# Finding the share of Ba replaced by Sr that gives BaO2 (I4/mmm) the wanted lattice parameter a

We seek the share of Ba replaced by Sr at which BaO2 (I4/mmm) attains a lattice parameter a of 3.60 Å to within 0.01 Å, determining it through r2SCAN+D3(BJ) calculations in the unnamed code. Because runs can be performed only at 0, 25, 50, 75 and 100 %, the discussion that follows is confined to these settings.

Starting at 0 %, one obtains 3.80 Å. A value that is too high at the very end of the range leaves only the settings on one side to be tried, and the search accordingly moved to 25 %, where the result was 3.74 Å. The last two results, joined by a straight line, point to a setting of about 83 %. The nearest one, 75 %, gives 3.60 Å. This lies within the tolerance, and the search ended there.

All of the runs mentioned in this section appear in the table below, listed in the order they were performed.

```
share replaced (%)  a (Å)
0                    3.80
25                   3.74
75                   3.60
```